Which share of Ti replaced by Hf gives Y2Ti2O7 (Fd-3m) the wanted lattice parameter a

Aim: find the share of Ti replaced by Hf at which Y2Ti2O7 (Fd-3m) has a lattice parameter a of 10.089 Å, within 0.020 Å. Calculations with PBEsol in VASP 6.6.1. Settings that can be run are limited to 0, 25, 50, 75 and 100 %.

Initial setting 100 %. Result: 10.387 Å.

The starting setting was the end of the available range, and its value was too high. The search can move in one direction only. Next: 50 %, giving 10.222 Å.

A straight line through the last two runs reaches the target at about 10 %. Nearest available setting 0 %: 10.051 Å.

The target lies between the results at 0 % and 50 %. Next run at 25 %, between them: 10.138 Å.

Search ended without a match. The results for 0 % and 25 %, which are neighbouring settings, lie on either side of 10.089 Å, both outside tolerance. 0 % is closest at 10.051 Å. Interpolated setting for the target: about 11 %.

Below is a list of each run from first to last.

\begin{tabular}{lr}
\hline
share replaced (\%) & a (Å) \\
\hline
100 & 10.387 \\
50 & 10.222 \\
0 & 10.051 \\
25 & 10.138 \\
\hline
\end{tabular}